The pressure at which Zr (hcp) reaches a given mean nearest-neighbour distance

To find the pressure at which Zr (hcp) has a mean nearest-neighbour distance of 3.1458 Å (within 0.0040 Å), calculations were run with r2SCAN using VASP. Calculations exist at 0, 2, 4 and 8 GPa. Settings in between were not run.

The first run, at 0 GPa, gives 3.1845 Å. We know that pressure usually brings the atoms closer together. With the value so far too high, the next run is placed at 4 GPa. It gives 3.1454 Å. This is within the tolerance, and the search ends after two runs.